### Candidates from crystals that contain nickel with a target Young's modulus

Among 11 crystals that contain nickel, a Young's modulus of 174.50 GPa (tolerance 4.00 GPa) is sought. Each candidate is calculated in turn with PET-OMat-S using UPET. Earlier calculations give the volume per atom of each candidate:

```
candidate,volume per atom (Å³)
NbAlNiCu (P4mm),13.61
TiCoNiSi2 (I-4m2),12.87
AlNiCu (Pmmm),14.38
Ni2PtRuSi2Ge2 (P1),14.17
Co2NiAg (Pmm2),12.65
NiIrSiGe (Pmc2_1),14.04
Hf2CoNi3Si4 (Cm),13.49
AlNiRhRu (F-43m),13.10
CoNi3B4 (Pm),7.96
Fe8Co3Ni (Pm-3m),13.62
Al8CoNi4Rh (P2/m),13.46
```

The choice follows a trend seen in earlier results for crystals that contain nickel: where the volume per atom is larger, the Young's modulus is mostly lower.

The search starts with Hf2CoNi3Si4, which gives 185.05 GPa.

To bring the value down, Fe8Co3Ni is taken next, with a larger volume per atom of 13.62 Å³. It gives 52.51 GPa.

Since the value is below the target, a candidate with a smaller volume per atom follows: NbAlNiCu, at 13.61 Å³. Result: 176.91 GPa.

The target value 174.50 GPa is met by this crystal, and the search stops.